# Tuning the density of WS3 (P6/mmm) by pressure

For WS3 (P6/mmm), we look for the pressure that brings the density to 4.40 g/cm³, allowing a tolerance of 0.01 g/cm³. Each run is a calculation with GFN1-xTB in tblite 0.8.0. The calculations are limited to a fixed set of settings, namely 0, 2, 4 and 6 GPa, and no values in between are available.

The first calculation is done at 2 GPa. It gives 4.31 g/cm³. The value so far is too low. Since pressure raises the density, the next setting should lie on the side this indicates, and so we take 4 GPa, which gives 4.40 g/cm³. That lies within the tolerance of the target, so the search ends here.